**Search over pressure for a target mean nearest-neighbour distance of WMoO6 (P4/mmm)**

Calculations with PBE in VASP 6.6.1 are used to find the pressure at which the mean nearest-neighbour distance of WMoO6 (P4/mmm) comes to 1.9043 Å, within 0.0010 Å. Calculations can be carried out only at the following settings: 0, 2.5, 5, 7.5 and 10 GPa.

A first run was made at 0 GPa, giving 1.9120 Å. Because pressure usually brings the atoms closer together, a value that is too high indicates on which side the next setting should lie. The run is therefore made with 5 GPa. It gives 1.8979 Å.

Drawing a straight line through the last two results gives about 2.7 GPa for the target. At 2.5 GPa, the nearest setting available, 1.9047 Å was found. The tolerance is met, so the search is ended here.